The aim is to find the pressure at which SrHfTi2O6 (P4/mmm) attains a density of 6.802 g/cm³ (tolerance 0.010 g/cm³). Calculations with r2SCAN in VASP 6.6.1 are used to answer this. Results can be obtained at 0, 2, 4 and 6 GPa. Intermediate or additional settings are not available.

At 0 GPa, the initial calculation yields 6.604 g/cm³. At this stage the result is too low. It is known that pressure raises the density. The search therefore moves to 2 GPa, where the value is 6.670 g/cm³.

From the last two runs, a linear estimate puts the target at approximately 6.0 GPa. The nearest setting that can be used is 6 GPa, which gives 6.796 g/cm³. With this result inside the tolerance, the search stops.